This search targets a mean nearest-neighbour distance of 2.2153 Å (within 0.0008 Å) for TaNbCN (P4/mmm), varying the strain along [001] under uniaxial stress. All runs use PBE in Quantum ESPRESSO. Runs can be performed at 0, +1.5, +3 and +4.5 %, but not at any intermediate setting.

We start at 0 %, which gives 2.2211 Å.

The first run used an end setting of the range and gave a value that is too high, so only settings on one side remain. We therefore continue with +1.5 %, which gives 2.2155 Å.

This is within the tolerance, so the search ends here after two runs.